# Crystals that contain magnesium selected by effective electron mass

Calculations with PBE in SIESTA 5.4.2, carried out for one candidate at a time, are used to find which of 10 crystals that contain magnesium has an effective electron mass of 0.405 mₑ within 0.050 mₑ. The geometries used here come from an earlier relaxation with PBEsol.

The table below lists the band gap of each candidate, taken from earlier calculations.

| candidate | band gap (eV) |
|---|---|
| MgNiF4 (Cmmm) | 1.421 |
| MgIn2S4 (spinel) | 1.840 |
| MgCdCu4Si2Se8 (Pm) | 0.755 |
| MgZnCdO3 (P3m1) | 1.186 |
| Mg3AsP (P-42m) | 0.814 |
| Li3Mg2AgC4O12 (P1) | 3.035 |
| MgCd3S4 (R3m) | 1.618 |
| MgScGaO4 (R3m) | 3.295 |
| Mg3P2 (Pn-3m) | 1.062 |
| Mg6ZnO7 (C2/m) | 3.788 |

In earlier work on crystals that contain magnesium, crystals with a larger band gap were mostly found to have a larger effective electron mass. The search uses this tendency to select candidates.

1. Calculated first, Mg3AsP has an effective electron mass of 0.123 mₑ.
2. This is too low, so a crystal with a larger band gap is taken next: MgZnCdO3, whose band gap is 1.186 eV. It gives 0.203 mₑ.
3. A straight line through the last two results places the target at a band gap of about 2.125 eV. Of the remaining candidates, MgIn2S4 comes closest (1.840 eV) and gives 0.374 mₑ.

The result matches the target of 0.405 mₑ within the tolerance, so this is the crystal that was looked for.